Finding the biaxial strain in the (100) plane at which Zr2HfTaO8 (P-4m2) reaches a target density

For Zr2HfTaO8 (P-4m2), the biaxial strain in the (100) plane is varied until the density comes to 8.907 g/cm³, within 0.020 g/cm³. The calculations use PBEsol in VASP 6.6.1. No settings other than -3, -2, -1 and 0 % can be run.

A first calculation at 0 % yields 8.573 g/cm³. Stretching a crystal usually lowers its density. With the value too low, −1 % is the next setting, and it yields 8.679 g/cm³.

A straight line through the last two runs reaches the target at about −3.2 %. The nearest available setting is −3 %, which gives 8.904 g/cm³. That meets the target of 8.907 g/cm³. Search complete.